Which of 8 crystals with the Heusler structure has a net spin moment per atom of 1.0 μB, within 0.1 μB? We calculate the net spin moment per atom one candidate at a time with PW91 in FLEUR. All crystal structures had been relaxed with PBEsol before these calculations.

We already have the density of states near the Fermi level of every candidate from earlier calculations. The table shows them.

```
candidate  DOS within 0.2 eV of the Fermi level (states/eV per atom)
TmInAu2                                                         3.31
MnRu2Ge                                                         0.61
MnNi2Ge                                                         0.67
AlCo2Ag                                                         1.25
TmInAg2                                                         3.41
MnPd2Ge                                                         0.49
MnCo2Ge                                                         0.31
AlCo2Mo                                                         0.84
```

For crystals with the Heusler structure, those with a higher density of states near the Fermi level mostly have a smaller net spin moment per atom. We use this to choose the next candidate. The first candidate is MnRu2Ge. Its net spin moment per atom comes out as 0.8 μB. This is too low, so we pick a crystal with a lower density of states near the Fermi level: MnCo2Ge, at 0.31 states/eV per atom. It gives 1.3 μB. A straight line through the last two results puts the target at a density of states near the Fermi level of about 0.49 states/eV per atom. Of the remaining crystals, MnPd2Ge comes nearest (0.49 states/eV per atom). It gives 1.0 μB. This crystal fits, and the search is done after three runs.